Identification of a crystal with a specified elastic constant C44 among crystals of the CsCl type

This record covers a search among 9 crystals of the CsCl type for an elastic constant C44 of 39.9 GPa within 2.0 GPa. The elastic constant C44 of each candidate was calculated individually, using PW91 in SIESTA 5.4.2.

Values of volume per atom for all candidates, taken from previous calculations, were as follows.

| candidate | volume per atom (Å³) |
|---|---|
| LiMg | 20.27 |
| LiHg | 17.33 |
| ZnAg | 15.83 |
| MnZn | 13.34 |
| LaAg | 27.30 |
| LiAg | 15.69 |
| MgAg | 18.36 |
| ZnCu | 12.60 |
| FePd | 14.22 |

The choice was guided by earlier results for crystals of the CsCl type, among which a larger volume per atom mostly went with a lower elastic constant C44.

A first calculation for FePd returned 60.8 GPa. To bring the value down, a larger volume per atom was needed. LiHg, at 17.33 Å³, was calculated and returned 39.9 GPa. This crystal fulfilled the target, 39.9 GPa, and the search ended after two runs.